## Tuning the minimum direct gap of Pb4SeS3 (Pm-3m) by biaxial strain in the (001) plane

The target is a minimum direct gap of 0.35 eV for Pb4SeS3 (Pm-3m), with a tolerance of 0.01 eV. We vary the biaxial strain in the (001) plane and compute each setting with PBEsol in GPAW 26.7.0. Before these calculations, we relax the crystal structures with PBE. We restrict the calculations to the settings -1.2, 0, +1.2 and +2.4 %, since the setup admits no others.

The first run, at 0 %, gives 0.27 eV. Too low. A single run gives no direction, so we add a run at +1.2 %, which yields 0.32 eV. Drawing a straight line through the last two results, we expect the target at about +1.9 %. The run at +2.4 %, the nearest setting, yields 0.35 eV. With this result inside the tolerance around the target of 0.35 eV, the search concludes after three runs.

The following table records each run in the sequence in which it takes place.

<table>
<tr><th>strain (%)</th><th>minimum direct gap (eV)</th></tr>
<tr><td>0</td><td>0.27</td></tr>
<tr><td>1.2</td><td>0.32</td></tr>
<tr><td>2.4</td><td>0.35</td></tr>
</table>